## Finding the biaxial strain in the (0001) plane that gives ZnS (P6_3mc) a chosen minimum direct gap

At which biaxial strain in the (0001) plane does the minimum direct gap of ZnS (P6_3mc) reach 1.870 eV, within 0.002 eV? Calculations with WC in ABINIT 10.8.3 answer this. The calculations used structures relaxed beforehand with PBE. Calculations are available only at -1.6, -0.8, 0, +0.8 and +1.6 %.

At 0 %, the first result is 1.854 eV.

The value is below the target. The direction is not yet known, so a second run follows at -0.8 %. The result is 1.870 eV.

The result lies within the tolerance. No further runs were needed.